This search looked among 8 crystals of space group Pm that contain phosphorus for one with an estimated Vickers hardness of 4.5 GPa, within 0.1 GPa, calculating one candidate after another with PET-OMat-S in UPET 0.3.1.

The candidates, with their formation energy from earlier calculations, were as follows.

| candidate | formation energy (eV/atom) |
|---|---|
| Al5GaSb3As2P | -0.2826 |
| Al6Sb5P | -0.1944 |
| Al4Ga2Sb3AsP2 | -0.2617 |
| In4SbAs2P | -0.1752 |
| In6SbAsP4 | -0.1869 |
| Al4SbAs2P | -0.4044 |
| Al6Sb4AsP | -0.2420 |
| Ga4SbAs2P | -0.2663 |

For crystals of space group Pm that contain phosphorus, a higher formation energy had mostly gone with a lower estimated Vickers hardness in earlier results, and this was used to decide which candidate to try.

The calculation for Ga4SbAs2P, taken first, gave 5.6 GPa. Since the value exceeded the target, In6SbAsP4, with its higher formation energy of -0.1869 eV/atom, was taken next, giving 4.2 GPa. A straight line through the last two results put the target at a formation energy of about -0.2039 eV/atom. Of the candidates left, Al6Sb5P came nearest, at -0.1944 eV/atom, and gave 4.5 GPa. This crystal met the target within the tolerance, so the search ended here.